# Screening crystals that contain cobalt by formation energy

The task is to find which of 13 crystals that contain cobalt comes to a formation energy of 0.23 eV/atom, allowing 0.03 eV/atom. The candidates are calculated with PET-OMat-S in UPET 0.3.1, one at a time.

For each candidate, the mean nearest-neighbour distance has been calculated before, and the values are given in the table below.

| candidate | mean nearest-neighbour distance (Å) |
|---|---|
| Co3PdGe4 (Pm) | 2.38 |
| CoW2 (Fmmm) | 2.55 |
| Nb2Co2CuAg (Pmna) | 2.52 |
| Co7Rh (Fmmm) | 2.47 |
| Co4Si3Ge (Pm) | 2.29 |
| Co5RhMo2 (Amm2) | 2.51 |
| TaCo2Ru2W (Imm2) | 2.56 |
| CoNi5Si2Ge (Amm2) | 2.35 |
| Co2Cu3IrWMo (Pm) | 2.51 |
| Co2NiCu8Ag4Rh (P4mm) | 2.62 |
| HfCoCu2Se4 (I-42m) | 2.44 |
| Co3NiRuSi10 (Cm) | 2.31 |
| ZrHfCo4Si4 (Cmmm) | 2.37 |

Earlier results for crystals that contain cobalt show that those with a larger mean nearest-neighbour distance mostly also have a higher formation energy. This was used to guide the choice of candidates.

Starting with Co5RhMo2, the formation energy comes out as −0.08 eV/atom.

The result lies below the target, so Co2NiCu8Ag4Rh is tried next, as its mean nearest-neighbour distance is larger (2.62 Å). It gives 0.21 eV/atom.

The result is within the tolerance, which means this crystal is the answer, found after two runs.